The target is a minimum direct gap of 1.89 eV for WMoS4 (single layer), with an accepted deviation of 0.01 eV. The required biaxial strain in its plane is found from a series of LDA calculations in SIESTA. Calculations can be performed only at 0, +0.75, +1.5 and +2.25 %.

The initial setting is +0.75 %, for which the calculation gives 1.82 eV. Because a single run gives no indication of how the setting should be changed to raise the value, a second run is performed at +2.25 %. The result is 1.65 eV.

From a linear estimate based on the last two results, the target is expected near +0.13 %. The closest setting that can be used is 0 %, where 1.89 eV is obtained. This result is accepted as within the tolerance, and the search is concluded.